We seek the shear strain between [010] and [100] that brings the band gap of SbSI (Pnma) to 1.467 eV, within 0.007 eV, using PBE+D3(BJ) calculations in VASP. Restriction: the setting is limited to 0, +1.5, +3 and +4.5 %.

The first run is at 0 % and gives 1.558 eV. Since the first run already sat at an end of the range and came out too high, every remaining candidate lies on one side of it. Next: +1.5 %. Result: 1.522 eV. Continuing in the same direction, to +4.5 %: 1.453 eV. Bracket: +1.5 % to +4.5 %. Run inside it, at +3 %: 1.490 eV. Search ended without a match. Adjacent settings +3 % and +4.5 % bracket 1.467 eV, yet neither is within the tolerance. The nearer result is that of +4.5 %, 1.453 eV. By linear interpolation, the target would be reached at about +3.9 %.